Among 12 boron-doped crystals that contain nitrogen, one with a change in volume per atom of -3.6 %, within 0.2 %, was sought by calculating candidates in sequence with VASP and PBEsol.

Earlier calculations give the distance to the site's neighbours for every candidate, as shown below.

| candidate | crystal structure | defect | mean distance to neighbours (Å) |
|---|---|---|---|
| Si2GeN4 | P2_1/m | B-doped, cell of 28 atoms | 1.613 |
| Zr2HfCN2 | P-3m1 | B-doped, cell of 24 atoms | 2.312 |
| ZrHf3N4 | P4/mmm | B-doped, cell of 32 atoms | 2.268 |
| Mg4Si2GeSnN8 | P1 | B-doped, cell of 32 atoms | 1.606 |
| Si5SnN8 | Pm | B-doped, cell of 28 atoms | 1.663 |
| Ti4CN | I-4m2 | B-doped, cell of 30 atoms | 2.149 |
| Ti2Mo2CN | I-4m2 | B-doped, cell of 30 atoms | 2.143 |
| Ge3N4 | I-43d | B-doped, cell of 28 atoms | 1.597 |
| Ti2CN | R-3m | B-doped, cell of 28 atoms | 2.160 |
| TaCr3CN3 | P3m1 | B-doped, cell of 32 atoms | 2.172 |
| Ti2CrCN2 | P-3m1 | B-doped, cell of 24 atoms | 2.156 |
| SiGeSnN4 | Pm | B-doped, cell of 28 atoms | 1.800 |

The choice was guided by earlier results for boron-doped crystals that contain nitrogen, in which a larger distance to the site's neighbours mostly came with a larger change in volume per atom.

A first calculation for B-doped TaCr3CN3 gave 0.6 %. This is too high, so I turned to a crystal with a smaller distance to the site's neighbours: B-doped Ge3N4, whose distance to the site's neighbours is 1.597 Å. It gave -3.7 %. That places the crystal within the tolerance, and the search among the candidates ended there.